Finding the pressure that gives Zr2Pb2N3F3 (Pmmm) a wanted lattice parameter b

At which pressure does the lattice parameter b of Zr2Pb2N3F3 (Pmmm) reach 4.20 Å, within 0.01 Å? We answer this with PBE calculations in VASP. Keep in mind that runs can be done at 0, 5, 10 and 15 GPa and nowhere in between.

At 0 GPa, the first result is 4.25 Å. Because pressure usually shortens the lattice parameters, a value that is too high points to 10 GPa. That run gives 4.17 Å. A linear estimate from the last two runs points to about 6.2 GPa, so we run at 5 GPa, the closest setting, and get 4.21 Å. The result is within the tolerance, so no more runs are needed. The search took three runs.